Searching crystals of space group P3m1 for a wanted mean nearest-neighbour distance

Among 11 crystals of space group P3m1, which one reaches a mean nearest-neighbour distance of 2.50 Å within 0.02 Å? The mean nearest-neighbour distance is calculated for a single candidate at a time, using MACE-MPA-0 in MACE. The mean atomic mass of each candidate is already known and is listed below.

| candidate | mean atomic mass (u) |
|---|---|
| ScGa4BN6 | 34.89 |
| Co2NiIr | 92.19 |
| BaSrVSnO6 | 49.06 |
| Al3As2N | 40.80 |
| Co7SiGe | 57.03 |
| Ga6AsP5 | 54.01 |
| La5YO9 | 61.83 |
| Ga2SbN | 68.80 |
| MgCdHg4O6 | 86.26 |
| SiSn | 73.40 |
| Al2GaSb2As | 73.69 |

Among crystals of space group P3m1, a higher mean atomic mass has mostly gone together with a larger mean nearest-neighbour distance in earlier results. This helps us decide which candidate to try. Starting with ScGa4BN6, we get 1.87 Å. The value is too low. Co2NiIr has a higher mean atomic mass, namely 92.19 u, so it comes next, giving 2.49 Å. With this result inside the tolerance, the search has found its crystal after two runs.